This section searches 9 crystals of space group R3 for a band gap of 2.47 eV within 0.08 eV. Each candidate is calculated in turn with PBEsol in VASP. Previous calculations already determine the formation energy for every candidate, which the table summarises.

| candidate | formation energy (eV/atom) |
|---|---|
| MnCdAg2Cl6 | -0.813 |
| Y2AlN3 | -1.471 |
| La5LuO9 | -3.510 |
| Sc2AlN3 | -1.680 |
| Li2ZrMoO6 | -2.549 |
| Li7HfO6 | -2.179 |
| Ag6BiPS6 | -0.122 |
| Sc3BiO6 | -3.016 |
| MgTi2GeO6 | -2.655 |

For crystals of space group R3, earlier results link a higher formation energy to a mostly smaller band gap, and the search relies on this link. We begin with Ag6BiPS6, which gives 0.98 eV. This is too low, so we turn to a crystal with a lower formation energy: Y2AlN3, with -1.471 eV/atom, which gives 2.46 eV. The result matches the target within the tolerance, which identifies this crystal as the one sought.